The band gap of 13 crystals of space group I-4 is computed candidate by candidate at the PBE level in SIESTA until a value of 0.803 eV within 0.080 eV is obtained. The crystal structures were not relaxed in these calculations but taken from a prior relaxation with PBEsol.

Known values of the mean atomic mass are given for all candidates in the following table.

```
candidate,mean atomic mass (u)
Mg2SiSnN4,31
Si9Ge,33
GaCdSbS4,62
Ga2CdS4,54
CuAuRe2O8,63
NaLaW2Se8,97
SrCaTiPbO6,48
InCdSbS4,68
AlGaIn2N4,48
ZrTi2SnO8,36
LaAgW2Se8,104
LiLaW2Se8,95
AlCdSbS4,56
```

The choice of candidates is guided by earlier results for crystals of space group I-4, in which those with a higher mean atomic mass mostly show a smaller band gap.

For AlCdSbS4, chosen as the starting candidate, the band gap is found to be 0.892 eV.

The value exceeds the target, so a candidate with a higher mean atomic mass is chosen. For GaCdSbS4 (62 u), 0.834 eV is obtained.

The target of 0.803 eV is met by GaCdSbS4, for which 0.834 eV is obtained after two runs.